Here we search among 14 crystals that contain indium for a longitudinal speed of sound of 5.9 km/s. A result within 0.1 km/s counts as a match. We calculate the candidates one after another with LDA in GPAW.

Earlier calculations give us the mean nearest-neighbour distance of every candidate. These values are collected in the following table.

| candidate | structure | mean nearest-neighbour distance (Å) |
|---|---|---|
| AlIn2AsP2 | I-4m2 | 2.4618 |
| InAsO4 | I4_1/a | 1.7945 |
| GaInS3 | R3c | 2.4101 |
| In4SbAs3 | P-43m | 2.6367 |
| InP | zinc blende | 2.5183 |
| BaIn3 | Cu3Au type | 3.4231 |
| AlGa2InS6 | R3 | 2.3877 |
| AlIn2As2P | Cm | 2.4376 |
| GaInP2 | P3m1 | 2.3966 |
| Sc6InSnB2 | Fm-3m | 2.4700 |
| Li2GaInTe4 | I-4 | 2.6403 |
| InAlSb2 | P-4m2 | 2.6821 |
| In4SbP3 | P-43m | 2.5665 |
| ScInN2 | P4/mmm | 2.2511 |

Earlier calculations on crystals that contain indium show a trend that guides our choice: crystals of this kind with a larger mean nearest-neighbour distance mostly have a lower longitudinal speed of sound. Our first choice is AlIn2AsP2, and the calculation gives 5.1 km/s. Since the value is too low, a crystal with a smaller mean nearest-neighbour distance is chosen next. This is ScInN2, with 2.2511 Å, and it gives 7.4 km/s. The last two results define a straight line, and that line meets the target at a mean nearest-neighbour distance of about 2.3885 Å. Of the remaining candidates, AlGa2InS6, with 2.3877 Å, is the best match. It gives 5.9 km/s. That is within the tolerance, which means we have found the crystal we wanted.